# A target mean nearest-neighbour distance among crystals of four elements

We calculate the mean nearest-neighbour distance of 14 crystals of four elements one by one with PET-OMat-S+D3(BJ) in UPET 0.3.1 until one reaches 2.48 Å within 0.03 Å.

The mean atomic mass of each candidate is already known and appears in the following table.

| candidate | structure | mean atomic mass (u) |
|---|---|---|
| ScInCu2O4 | R-3m | 43.86 |
| Ga6TeSe3S2 | P321 | 70.58 |
| ScAlGaN3 | P3m1 | 30.61 |
| ZrSi4GeN8 | Pm | 27.73 |
| MgCdGe2P4 | I-4 | 50.73 |
| GaIn2SbAs2 | Imm2 | 95.16 |
| V2WMoO10 | P-4 | 38.69 |
| K2Li3GaO4 | P2_1/c | 23.27 |
| GeSn2C3N8 | Pm | 32.72 |
| CsNaPb2Cl6 | P4/mmm | 78.30 |
| YGa2InN4 | Pmm2 | 49.90 |
| Sc2GaIn2N5 | R3m | 45.93 |
| Ga4TeSe2S | P3m1 | 74.56 |
| Sr2TiSnO6 | I4/m | 43.78 |

The choice follows a trend from earlier results for crystals of four elements: where the mean atomic mass is higher, the mean nearest-neighbour distance is mostly larger as well. The search starts at Ga6TeSe3S2, whose mean nearest-neighbour distance is 2.44 Å. This is too low, so we turn to a crystal with a higher mean atomic mass: Ga4TeSe2S, with 74.56 u, which gives 2.47 Å. With this value within the tolerance, the search has found its crystal after two runs.